Dependence of the maximum zone-centre phonon frequency without LO shift of Ni3Ge (Cu3Au type) on pressure

Target: a maximum zone-centre phonon frequency without LO shift of 255.69 cm⁻¹ for Ni3Ge (Cu3Au type), to within 2.00 cm⁻¹. Variable: pressure. Calculations: SevenNet-0, SevenNet 0.13.0. Calculations are available only at 0, 4, 8 and 12 GPa.

An initial calculation at 0 GPa gives 228.74 cm⁻¹.

The value from the first run, taken at the outermost setting, was too low. This left one side of the range open, and 8 GPa was tried next, with the result 256.06 cm⁻¹.

This satisfies the tolerance for the target value 255.69 cm⁻¹, and the search ends after two runs.

Exactly 255.69 cm⁻¹ corresponds, by interpolation between the runs, to about 7.89 GPa.